For WMo2Si6 (C222), we search for the biaxial strain in the (010) plane that brings the density to 7.411 g/cm³. A result within 0.020 g/cm³ counts as a match. The method is rSCAN, and the program is VASP. The runs are limited to 0, +1, +2 and +3 %.

We begin with a run at 0 %. It gives 7.535 g/cm³. The result was too high, so the setting had to change. From physics, stretching a crystal usually lowers its density. This points to +2 %, which gave 7.308 g/cm³. The last two runs give a linear estimate of about +1.1 %. The nearest available setting is +1 %. It gives 7.422 g/cm³. This is within the tolerance of the target, so the search ends.

Every run from the steps above appears in the table below, with the first run at the top.

| strain (%) | density (g/cm³) |
|---|---|
| 0 | 7.535 |
| 2 | 7.308 |
| 1 | 7.422 |